**Mean nearest-neighbour distance of Li2TaNbS6 (R3) as a function of biaxial strain in the (0001) plane**

At what biaxial strain in the (0001) plane does the mean nearest-neighbour distance of Li2TaNbS6 (R3) come to 2.3781 Å, within 0.0010 Å? Calculations with PBE in VASP 6.6.1 answer this. Values exist only at -2, -1, 0, +1 and +2 %, with no intermediate settings.

The search starts at -2 %, with 2.3589 Å. It is known that stretching a crystal usually moves its atoms apart. As the value obtained so far is too low, 0 % is chosen next and yields 2.3717 Å. A linear estimate places the target at about +1.0 %. The run at the nearest setting, +1 %, yields 2.3778 Å. As this lies within the tolerance, no further runs are needed. The search took three runs.